Here's the question: at which biaxial strain in the (010) plane does the strain normal to the plane of Al2AsN (Cm) reach -0.502 %, to within 0.100 %? We answer it with SevenNet-l3i5 calculations in SevenNet 0.13.0. Our options for the calculation are -1, -0.5, +0.5 and +1 %. Any answer has to be one of these.

First we try -0.5 %, which gives 0.508 %. Here is the reasoning. The value is too high, and a crystal that is stretched in a plane usually gets thinner across it. Following that, we pick +1 % and get -1.000 %. A straight line through the last two runs hits the target at about +0.50 %. The nearest available setting is +0.5 %, and there we get -0.503 %. That is within the tolerance, so we stop.